# TiRuO4 (P2_1/c): setting the volume per atom through the choice of biaxial strain in the (010) plane

To find the biaxial strain in the (010) plane at which TiRuO4 (P2_1/c) has a volume per atom of 9.877 Å³ (within 0.020 Å³), I ran a series of MACE-MPA-0 calculations in MACE. No settings other than -3, -2, -1 and 0 % can be used for the runs.

At 0 %, the calculation gives 9.992 Å³.

Because stretching a crystal usually gives it more volume, and the current value is too high, the appropriate next step is -1 %. The run there gives 9.882 Å³.

This meets the target within the tolerance. The search is complete after two runs.